Which of 15 crystals of space group Pm has a maximum zone-centre phonon frequency without LO shift of 861 cm⁻¹, within 20 cm⁻¹? We calculate the maximum zone-centre phonon frequency without LO shift for one candidate at a time, using MACE-MPA-0 in MACE 0.3.16. For every candidate, the mean nearest-neighbour distance is already known from earlier calculations. Here they are.

```
candidate   mean nearest-neighbour distance (Å)
ZnCd2HgSe4                                 2.60
HfSi2GeO8                                  1.85
MgCdSn2O4                                  2.11
TiNbTe2Se2                                 2.64
AlCd2Cu                                    2.64
ZrSi2SnO8                                  1.88
MgHg3Se4                                   2.66
MnFe3B4                                    1.95
FeNi3B4                                    1.94
Zn2CdSnO4                                  2.06
Co2Cu3Ag                                   2.53
TaNbVN3                                    2.15
MgCu7O8                                    1.96
NiAu2PdSi4                                 2.43
Zr2HfPb3O9                                 2.12
```

A trend from earlier results guides the choice. Among crystals of space group Pm, those whose mean nearest-neighbour distance is larger mostly have a maximum zone-centre phonon frequency without LO shift that is lower.

Our first calculation is for MgCdSn2O4. The maximum zone-centre phonon frequency without LO shift is 480 cm⁻¹.

Too low. To bring the value up, we move to a smaller mean nearest-neighbour distance. The next candidate is ZrSi2SnO8 with 1.88 Å, and it gives 850 cm⁻¹.

We are now within the tolerance, so this is the crystal the search was meant to find.